Which of 9 crystals that contain nitrogen has a band gap of 1.6 eV, within 0.1 eV? We calculate the band gap with TASK in GPAW, one candidate at a time. The geometries are those relaxed beforehand with PBE. The table gives the known mean atomic mass of each candidate.

```
candidate     structure  mean atomic mass (u)
GaInN2              R3m                  53.1
AlGa2In2N5       C222_1                  46.6
Sc2GaN3           P-3m1                  33.6
GaAl3N4            P3m1                  25.8
GaN           rock salt                  41.9
GaN            wurtzite                  41.9
InN         zinc blende                  64.4
GaN           NiAs type                  41.9
Ga2InN3            Immm                  49.4
```

In crystals that contain nitrogen, a higher mean atomic mass usually comes with a smaller band gap, according to earlier results. The search relies on this.

The first calculation treats InN and yields 0.2 eV.

Since the value is too low, we choose GaInN2, whose mean atomic mass is lower at 53.1 u. Its result is 0.9 eV.

The result falls short of the target. We move to a lower mean atomic mass and pick AlGa2In2N5 (46.6 u), which gives 1.5 eV.

This crystal meets the target of 1.6 eV. The search ends after three runs.